### What thickness of a film with (10-10) faces brings the density of states near the Fermi level of AuSn (NiAs type) to a target value

Here the goal is a density of states near the Fermi level of 0.54 states/eV per atom for AuSn (NiAs type), within 0.01 states/eV per atom, and the setting to vary is thickness of a film with (10-10) faces. All runs use PBEsol in GPAW 26.7.0. Runs were only possible at 3.8, 7.5, 11.3 and 15 Å, so the answer is limited to those points.

First try: 15 Å, which gives 0.43 states/eV per atom. With the first run at the end of the range already too low, the search could only move one way. Running 11.3 Å gave 0.50 states/eV per atom.

Continuing in the same direction to 3.8 Å gives 0.64 states/eV per atom. The target lies between the results at 3.8 Å and 11.3 Å, so the next run is at 7.5 Å, in between. It gives 0.54 states/eV per atom. That matches 0.54 states/eV per atom within tolerance, so the search is done.